### Band gap across films that contain titanium: finding a suitable candidate

We look among 10 films that contain titanium for one with a band gap of 1.52 eV, to within 0.10 eV. Each candidate is calculated separately with PBE in Quantum ESPRESSO. The mean nearest-neighbour distances of the candidates, known from earlier calculations, are as follows:

```
candidate       crystal structure    film  mean nearest-neighbour distance (Å)
Zr2HfTiO8(010)               Cmmm  10.3 Å                                 2.00
TiGe2(001)                   Fddd   4.4 Å                                 2.60
TiAlNi2(110)              Heusler   8.3 Å                                 2.47
TiWO5(100)                 Pmn2_1   5.7 Å                                 1.78
HfTiN(100)                 Pmn2_1   7.9 Å                                 2.06
TiSnO4(100)                 I-4m2   5.8 Å                                 1.93
TiSi(100)                    Pnma  16.3 Å                                 2.47
ZrTi2N3(001)                 Immm   9.3 Å                                 2.10
TiSiO4(100)                Pmn2_1   5.7 Å                                 1.71
TiO2(001)                    C2/m  19.0 Å                                 1.86
```

We rely on a trend seen earlier for films that contain titanium: where the mean nearest-neighbour distance is larger, the band gap is mostly smaller. This helps decide which candidate comes next.

Starting with TiSnO4(100), we obtain 2.16 eV.

Too high. We move to a crystal with a larger mean nearest-neighbour distance, namely HfTiN(100) (2.06 Å), which gives 0.00 eV.

According to a straight line through the two most recent results, the target corresponds to a mean nearest-neighbour distance of about 1.97 Å. The candidate closest to this value is Zr2HfTiO8(010), with 2.00 Å, and it produces 1.54 eV.

That meets the requirement, and this crystal is the one the search was after. The search took three runs.